The task is to find the biaxial strain in the (0001) plane at which Zn2HgTe2Se (P3m1) has a volume per atom of 27.49 Å³, to within 0.05 Å³. The calculations use Stillinger-Weber in LAMMPS 22 Jul 2025. The calculations can be set up for the following settings and no others: -3.6, -2.4, -1.2 and 0 %.

The search begins at -2.4 %, with a result of 27.16 Å³. The value so far is too low. Since stretching a crystal usually gives it more volume, the next run uses -1.2 %. It gives 27.52 Å³. This falls within the tolerance. The search is complete after two runs.